We want to find the pressure that brings the volume per atom of Sn2SeS3 (P3m1) to 23.277 Å³, within 0.100 Å³. The volume per atom is calculated with PBE+D3(BJ), using VASP 6.6.1. Calculations can be run only at the following settings: 0, 1, 2 and 4 GPa.

At 4 GPa, the first calculation gives 21.218 Å³. So far the result is too low. It is known that pressure lowers the volume per atom, and this points to 2 GPa as the next setting. That run gives 22.035 Å³. A linear estimate from the last two runs puts the target at about −1.0 GPa. We run the nearest available setting, 0 GPa, and get 23.288 Å³. That result is close enough to 23.277 Å³, and the search stops.